**Finding the pressure that gives Sr2MgWO6 (I4/m) a chosen static permittivity**

For Sr2MgWO6 (I4/m), we want the pressure that gives a static permittivity of 19.82 within 0.40. Calculations with PBE in VASP settle this. The set of possible settings is limited to 0, 5, 10 and 20 GPa.

Our first run is at 0 GPa. It yields 23.25. Since the first run already used a setting at the edge of the range and gave too high a value, only one direction is left. The run with 10 GPa gives 17.78. A straight line through the two latest results hits the target at about 6.3 GPa. The closest setting is 5 GPa, with a result of 19.83. That is close enough to the target of 19.82, and the search stops.